**Which pressure gives Ag2Pd (Immm) the lattice parameter c we want**

What pressure puts the lattice parameter c of Ag2Pd (Immm) at 8.542 Å? Within 0.010 Å is good enough. We try settings one by one with PBE in SIESTA 5.4.2. We can't pick any setting we like. We can run at 0, 3, 6 and 9 GPa, and only there.

The first run is at 0 GPa, and it gives 8.672 Å.

Right now we are too high. Here is the physics: pressure usually shortens the lattice parameters. That points to 6 GPa. The result is 8.542 Å.

Close enough to 8.542 Å. We can stop.